We looked for the pressure that brings the density of WTeS (P-6m2) to 9.30 g/cm³ (tolerance 0.05 g/cm³), calculating with PET-MAD-S 1.6+D3(BJ) in UPET. The settings open to us are limited to 0, 1.5, 3 and 6 GPa.

The first run, at 0 GPa, gives 8.95 g/cm³.

The current value is too low. As pressure raises the density, 1.5 GPa is the sensible next step, and it gives 9.20 g/cm³.

Right direction, not far enough: the run at 6 GPa yields 9.81 g/cm³.

The target is enclosed by 1.5 GPa and 6 GPa. A run at 3 GPa, between them, yields 9.43 g/cm³.

9.30 g/cm³ falls between the results for 1.5 GPa and 3 GPa, two adjacent settings, but neither result is within the tolerance, so no setting qualifies. The best is 1.5 GPa, with 9.20 g/cm³. A straight line between them meets the target at roughly 2.2 GPa.